### Setting the strain along [110] under uniaxial stress to hit a target volume per atom for K2TiCl6 (Fm-3m)

The question was which strain along [110] under uniaxial stress brings the volume per atom of K2TiCl6 (Fm-3m) to 25.209 Å³, give or take 0.020 Å³. I answered it with PBEsol runs in GPAW 26.7.0. The calculations can only be done at -1.6, -0.8, 0, +0.8 and +1.6 %, so those are the values to pick from.

At 0 %, the result was 25.292 Å³. The value is too high. From physics, stretching a crystal usually gives it more volume. So the next run uses -1.6 %. The result is 25.105 Å³. Drawing a straight line through the last two points gives about -0.71 %. The closest I could run was -0.8 %, which gave 25.203 Å³. This lies within the tolerance of the target. The search took three runs.